## How the mean nearest-neighbour distance of Ga2TeSe (P6_3mc) depends on biaxial strain in the (0001) plane

The target is a mean nearest-neighbour distance of 2.5002 Å for Ga2TeSe (P6_3mc), within 0.0010 Å. I varied the biaxial strain in the (0001) plane and calculated each setting with r2SCAN+D3(BJ) in VASP 6.6.1. The runs are limited to -1.6, -0.8, 0, +0.8 and +1.6 %.

The first run, at 0 %, gives 2.4952 Å. Right now the value is too low. Since stretching a crystal usually moves its atoms apart, I moved to +0.8 %. The value there is 2.5005 Å. This hits the target: +0.8 % gives 2.5005 Å. An interpolation between the runs places exactly 2.5002 Å near +0.755 %.